Here we go through 12 crystals of space group I-4m2, calculating the minimum direct gap of one at a time with PBEsol in FLEUR MaX-R8.1, until one reaches 1.627 eV within 0.060 eV. Structure relaxation had been done separately, with PBE. For guidance, the table below gives the known mean atomic mass of each candidate.

| candidate | mean atomic mass (u) |
|---|---|
| Cd2PbSe2S | 103.7 |
| Zn4PbS5 | 62.9 |
| HfTiO4 | 48.4 |
| Li2TiPbO4 | 41.6 |
| Si2Sn | 58.3 |
| Pb5Te2S3 | 138.7 |
| MgCd2Se3 | 81.0 |
| Sc2GeTe4 | 96.1 |
| Sc2GeSe4 | 68.3 |
| MgCd2S3 | 57.6 |
| Al3As2P | 43.6 |
| MgCd2Te3 | 105.3 |

Earlier work on crystals of space group I-4m2 shows that their minimum direct gaps mostly fall as their mean atomic masses grow, so the mean atomic mass of a candidate is a fair guide to its minimum direct gap. Our first choice is Cd2PbSe2S, with a result of 1.001 eV. The result is below the target. Next is Sc2GeSe4, with a lower mean atomic mass of 68.3 u, which gives 0.674 eV. With Sc2GeSe4, we moved away from the target, which the rule of thumb did not predict. The mean atomic mass alone does not decide the outcome. The search continues. We need a higher value, so we choose Al3As2P with its lower mean atomic mass of 43.6 u. It gives 1.739 eV. A linear estimate from the last two results places the target near a mean atomic mass of 46.2 u. The closest remaining candidate is HfTiO4, with 48.4 u. It gives 2.445 eV. The rule of thumb fails for HfTiO4, whose result lies further from the target. So the mean atomic mass is only part of the story, and we go on. Since the value is too high, we move to Zn4PbS5, which has a higher mean atomic mass (62.9 u). The result is 1.642 eV. The search ends here, since this crystal is the one sought.